The target was a formation energy of −0.45 eV/atom, within 0.05 eV/atom, and the candidates were 12 crystals of four elements. I calculated them one at a time with PBEsol in VASP 6.6.1.

For each candidate, the mean nearest-neighbour distance from earlier calculations is shown in the table.

```
candidate	mean nearest-neighbour distance (Å)
Ta4SnPbC4 (P3m1)	2.1655
Sn5PbSe2S4 (Amm2)	2.8591
Zr2TiSiO8 (I-4)	1.8187
CdAgPO4 (Cmcm)	1.7565
Hf3Co3SiGe2 (P-6)	2.4884
CdSnPb2S4 (P4/mmm)	2.8750
Nb2W2As3P5 (Cm)	2.4690
ZrHf2Nb2N5 (R3m)	2.2150
Rb2Sn2Pb2O7 (P-3)	2.1420
Ba2CdHgSe4 (Pmn2_1)	2.7649
K5NaAu2O2 (I4/mmm)	2.6941
VCu3SeS3 (R3m)	2.2403
```

Among crystals of four elements, earlier results showed mean nearest-neighbour distance and formation energy mostly rising together: a larger mean nearest-neighbour distance usually meant a higher formation energy. This guided the choice. My first pick was Rb2Sn2Pb2O7, with a result of −1.47 eV/atom. The result fell short, so the next pick was Hf3Co3SiGe2, which has a larger mean nearest-neighbour distance (2.4884 Å). That gave −0.76 eV/atom. From a linear estimate based on the last two results, the target corresponded to a mean nearest-neighbour distance of roughly 2.6396 Å. The closest remaining candidate was K5NaAu2O2, at 2.6941 Å, which gave −0.71 eV/atom. That was too low, so I took a crystal with a larger mean nearest-neighbour distance next: Ba2CdHgSe4, with a mean nearest-neighbour distance of 2.7649 Å. It gave −1.21 eV/atom. The step to Ba2CdHgSe4 led away from the target, against expectation, so the mean nearest-neighbour distance did not tell the whole story. The search continued. Since the value was too low, I went for CdSnPb2S4, with a larger mean nearest-neighbour distance of 2.8750 Å. It came out at −0.48 eV/atom. That was within the tolerance of the target, so this crystal was the one I was looking for.